To find which of 12 crystals that contain copper has a bulk modulus of 149.85 GPa within 3.00 GPa, I calculated the candidates one by one with EAM in LAMMPS 22 Jul 2025.

For reference, the candidates and their volume per atom, known from earlier calculations, are:

```
candidate	structure	volume per atom (Å³)
Fe2Ni4CuPt	P2/m	11.4
CoCu4	C2/m	11.7
Ti2NiCu	P4/nmm	14.5
AlCuWMo	F-43m	15.7
NiCu7	Cmmm	11.7
Al4NiCu2	R3m	14.7
Co3Cu5	P-6m2	12.8
Ni2Cu3	Immm	11.6
Cu2AgPt	C2/m	13.7
CoNiCu2	P4mm	11.4
Co3Cu	P-6m2	11.3
Al4Cu	R-3m	15.7
```

To choose among the candidates, I relied on earlier results for crystals that contain copper: in these, the bulk modulus is mostly lower where the volume per atom is larger. Starting with Ti2NiCu, I obtain 113.61 GPa. To raise the result, I turned to CoCu4, which has a smaller volume per atom of 11.7 Å³. Its result is 131.72 GPa. Since the result falls short of the target, the next candidate has a smaller volume per atom. I took Co3Cu (11.3 Å³) and obtained 164.10 GPa. To bring the result down, I turned to Ni2Cu3, which has a larger volume per atom of 11.6 Å³. Its result is 150.94 GPa. The search therefore ends here, with this crystal as the one sought.